Choosing the pressure that gives BiSbO4 (P-4m2) a wanted mean nearest-neighbour distance

We look for the pressure at which BiSbO4 (P-4m2) has a mean nearest-neighbour distance of 2.1576 Å. A deviation of up to 0.0008 Å is accepted. The calculations use PBEsol in the unnamed code. The only settings that can be computed are 0, 5, 10 and 15 GPa.

At 0 GPa, the first run gives 2.1730 Å. The current value is too high. From physics, pressure usually brings the atoms closer together. The search therefore moves to 10 GPa. This run gives 2.1686 Å. The direction was right, but the step was too short. We go further, to 15 GPa. This gives 2.1573 Å. The result falls inside the tolerance. The search is complete. An interpolation between the runs puts exactly 2.1576 Å at about 14.87 GPa.